Finding the right pressure for the volume per atom of SrCaSn2O6 (P4/mmm)

The goal is to find the pressure at which the volume per atom of SrCaSn2O6 (P4/mmm) comes to 13.174 Å³, give or take 0.040 Å³. The tool for this is PET-OMAD-S, run in UPET. The calculations could be run only at 0, 4, 8 and 12 GPa.

We start at 8 GPa. The result is 12.581 Å³. A known effect guides the next step: pressure lowers the volume per atom. The value so far is too low. So the search moves to 0 GPa. That run gives 13.178 Å³.

That counts as a match for 13.174 Å³. The search stops after two runs. An exact 13.174 Å³ would lie at about 0.05 GPa, if we interpolate between the runs.